Crystals that contain oxygen: a search on volume per atom

This page tracks a search among 11 crystals that contain oxygen. The goal is a volume per atom of 10.861 Å³, give or take 0.200 Å³. Candidates are calculated one by one with MACE-MPA-0+D3(BJ) in MACE. Known values of mean atomic mass for the candidates:

```
candidate	mean atomic mass (u)
Ba2ZrTiO6 (P4/mmm)	50.97
ZnWO4 (F-43m)	52.20
CdGe2SnO7 (C2)	44.40
Ti3SnO8 (Immm)	32.53
In2Ag3BiO6 (C2/m)	71.52
Ba2TaBiO6 (Fm-3m)	76.06
BaAl2SnO6 (I-42m)	40.60
Ba2YTaO6 (P4/mmm)	64.05
Si2GeSnO8 (Imm2)	31.29
ZrHfTiSiO8 (P2)	39.47
Hf2TiSnO8 (P2)	54.30
```

For crystals that contain oxygen, earlier results link mean atomic mass and volume per atom. A higher mean atomic mass usually means a larger volume per atom. The choice follows that link. Candidate 1 is ZnWO4. It gives 26.982 Å³. Too high. We move to a lower mean atomic mass and try Si2GeSnO8 (31.29 u). The result is 9.436 Å³. From a linear estimate, the target sits at a mean atomic mass of about 32.99 u. Ti3SnO8 (32.53 u) is the closest candidate left. We get 10.968 Å³. This crystal meets the target of 10.861 Å³ within the tolerance. We stop here, after three runs.